Task: among 13 crystals of space group Cmmm, find one with a formation energy of -0.4224 eV/atom, within 0.1000 eV/atom. Each candidate is calculated separately with PBEsol in Quantum ESPRESSO 7.5.

For each candidate, the mean nearest-neighbour distance was obtained in earlier calculations. The values are collected here.

| candidate | mean nearest-neighbour distance (Å) |
|---|---|
| NbVO4 | 1.9650 |
| TaAlCu | 2.7303 |
| TiSi3O8 | 1.7923 |
| Al6CuPt3Rh2 | 2.6141 |
| AlFeCo2 | 2.4246 |
| Sr3Ti2SnO9 | 2.0971 |
| TiIrO4 | 1.9690 |
| NbAl | 2.7989 |
| Ti4CN3 | 2.1059 |
| Hf3TiGe4 | 2.6295 |
| La4NiCuO8 | 2.1736 |
| RhRu | 2.6273 |
| SnSiO4 | 1.8383 |

Earlier results for crystals of space group Cmmm show that those with a larger mean nearest-neighbour distance mostly have a higher formation energy, and this guides the choice.

We start with TiSi3O8. Its formation energy comes out as -2.8235 eV/atom. The result is too low, so the search moves to a larger mean nearest-neighbour distance. For Al6CuPt3Rh2, with 2.6141 Å, the value is -0.8827 eV/atom. Too low. A larger mean nearest-neighbour distance is needed, so TaAlCu (2.7303 Å) is next, giving -0.1182 eV/atom. Next, a linear estimate from the last two results gives a mean nearest-neighbour distance of about 2.6841 Å, so Hf3TiGe4 (2.6295 Å) is calculated. It gives -0.6116 eV/atom. After four runs, the search stops without a match. The results so far and the rule behind the search say that the wanted crystal should have a mean nearest-neighbour distance between 2.6295 Å and 2.7303 Å. None of the untried candidates falls in that range. The closest result was that of Hf3TiGe4, with -0.6116 eV/atom.